# Finding the biaxial strain in the (0001) plane that gives YAl2InN4 (P3m1) a chosen density

At what biaxial strain in the (0001) plane does the density of YAl2InN4 (P3m1) reach 4.564 g/cm³, to within 0.020 g/cm³? We answer this with calculations using PET-OMat-S in UPET 0.3.1. Only the settings -3, -1.5, 0, +1.5 and +3 % are open to calculation, and no values in between can be tried.

Starting at -1.5 %, we find 4.810 g/cm³. So far the value is too high. Physics gives a clear hint here: stretching a crystal usually lowers its density. Following that hint, we move to 0 % and obtain 4.716 g/cm³. The last two points, joined by a straight line, reach the target at about +2.4 %. At +3 %, the nearest setting, the result is 4.566 g/cm³. This result lies within the tolerance, which completes the search.

The table below lists all runs described above, in the order in which they were carried out.

```
strain (%)	density (g/cm³)
-1.5	4.810
0	4.716
3	4.566
```